A target minimum optical phonon frequency among crystals of space group Cc

Among 12 crystals of space group Cc, which one reaches a minimum optical phonon frequency of 84.5 cm⁻¹ within 4.0 cm⁻¹? The minimum optical phonon frequency is calculated for a single candidate at a time, using PBEsol in VASP 6.6.1.

The following table summarises what earlier calculations tell us about the volume per atom of each candidate.

| candidate | volume per atom (Å³) |
|---|---|
| HfGeN2O | 17.0 |
| In2S3 | 25.4 |
| SiS2 | 22.9 |
| GaCuTeSe | 24.1 |
| ZrSiN2O | 15.3 |
| BaPI | 34.8 |
| Ga2S3 | 21.2 |
| Si3GeC2 | 13.2 |
| TiSiN2O | 14.1 |
| Ti2N2O | 10.3 |
| CdPdO3 | 13.1 |
| BaPCl | 29.5 |

To choose the next candidate, we rely on a trend seen in earlier results for crystals of space group Cc: a larger volume per atom mostly comes with a lower minimum optical phonon frequency.

Our first choice is In2S3. Its minimum optical phonon frequency is 47.0 cm⁻¹. Since this falls short, the next candidate should have a smaller volume per atom. We take Ga2S3, with 21.2 Å³, and get 68.0 cm⁻¹. From the last two results, a straight line reaches the target at a volume per atom of about 17.9 Å³. We take HfGeN2O (17.0 Å³), the nearest remaining candidate, and get 101.6 cm⁻¹. The results so far and the rule that guided the search indicate that the crystal we are after should have a volume per atom between 17.0 Å³ and 21.2 Å³. None of the untried candidates falls in that range, so the search ends here without a match. The closest result was that of Ga2S3, at 68.0 cm⁻¹.